Using CP2K 2026.2 with PBE+D3(BJ), runs for Si3GeO8 (C2/m) at different values of strain along [001] under uniaxial stress are made until the band gap comes within 0.006 eV of 3.999 eV. No relaxation was part of these runs. The structures had already been relaxed with LDA. Available settings for the runs: -1, 0, +1 and +2 %, and no others.

Run 1, at 0 %, comes out at 4.011 eV. That is too high, and one run does not show which way to move, so a second run goes at +2 %. It gives 3.963 eV. The target lies between the results at 0 % and +2 %, so the next run is at +1 %, between the two. It gives 3.982 eV. Outcome: nothing within tolerance. Results for the neighbouring settings 0 % and +1 % lie on either side of 3.999 eV. 0 % comes closest with 4.011 eV, and a straight line between the two reaches the target at about +0.4 %.